For GaAlN2 (P3m1), we search for the strain along [1-100] under uniaxial stress that gives a volume per atom of 10.969 Å³ within 0.004 Å³. The runs use optB86b-vdW in VASP 6.6.1. Calculations are available only at -1.5, -1, -0.5 and 0 %.

At 0 %, the result is 11.053 Å³. So far the value is too high. The next setting is -0.5 %, chosen because stretching a crystal usually gives it more volume. It gives 11.024 Å³. A straight line through the last two points meets the target near -1.45 %. We take -1.5 %, the nearest setting, which gives 10.967 Å³. The result lies within the tolerance. The search ends after three runs.

The following table gives every run in sequence.

\begin{tabular}{lr}
\hline
strain (\%) & volume per atom (Å³) \\
\hline
0 & 11.053 \\
-0.5 & 11.024 \\
-1.5 & 10.967 \\
\hline
\end{tabular}